We search for the strain along [001] under uniaxial stress that brings the volume per atom of WB (Cmcm) to 10.339 Å³, with a tolerance of 0.006 Å³. Each run uses r2SCAN in VASP. The calculations can be set up for the following settings and no others: -1.5, -0.75, 0, +0.75 and +1.5 %.

Starting at 0 % gives 10.375 Å³. It is known that stretching a crystal usually gives it more volume. The value so far is too high, so the next run uses -1.5 %, with a result of 10.314 Å³. The linear estimate from the last two runs is about -0.89 %. We use the closest setting, -0.75 %, and get 10.343 Å³. The deviation from the target of 10.339 Å³ is within the tolerance, so no further runs are needed.

The following table summarizes every run in the order in which it was performed.

```
strain (%),volume per atom (Å³)
0,10.375
-1.5,10.314
-0.75,10.343
```